Screening crystals of space group P4mm for a target band gap

Using PBEsol in GPAW 26.7.0, I calculate the band gap of 9 crystals of space group P4mm one at a time until one reaches 2.42 eV within 0.10 eV. Before these calculations, I relaxed the crystal structures with r2SCAN.

The candidates and their known mean atomic mass are as follows.

| candidate | mean atomic mass (u) |
|---|---|
| NaPb2BiO6 | 74.2 |
| SnPbBr2F2 | 87.3 |
| SnPbCl2F2 | 72.5 |
| Ta3W3N4 | 115.0 |
| NaZr2BiO6 | 51.0 |
| Ba2HfTiO6 | 59.7 |
| VPbO3 | 61.2 |
| SnPbI2F2 | 103.0 |
| Sr2HfTiO6 | 49.8 |

Earlier results for crystals of space group P4mm show that those with a higher mean atomic mass mostly have a smaller value of band gap. I use this to choose the next candidate.

My first run is for VPbO3, and the result is 0.00 eV.

Too low, so I move to a lower mean atomic mass and pick Sr2HfTiO6 (49.8 u). The result is 2.53 eV.

Linear estimate from the last two runs: a mean atomic mass of about 50.3 u. Of those left, NaZr2BiO6 (51.0 u) is nearest and gives 2.80 eV.

With NaZr2BiO6 the result went the wrong way, which shows that the mean atomic mass is not the only factor. I carry on. Since the result was above the target, I moved to a higher mean atomic mass and took Ba2HfTiO6 (59.7 u). This gave 2.41 eV.

The result lies within the tolerance, so this crystal is the one sought.